Calculations with LDA in the unnamed plane-wave code locate the strain along [010] under uniaxial stress at which the mean nearest-neighbour distance of HfTi2WO8 (Cm) comes to 1.896 Å, accepting a deviation of 0.001 Å. We compute this quantity only at 0, +1.5, +3 and +4.5 %.

The first run, at 0 %, gives 1.884 Å.

So far the value is too low. The known trend that stretching a crystal usually moves its atoms apart points toward +3 %, and the run there produces 1.894 Å.

This moves toward the target without reaching it. A further step to +4.5 % gives 1.896 Å.

The result meets the tolerance, and no further runs are needed.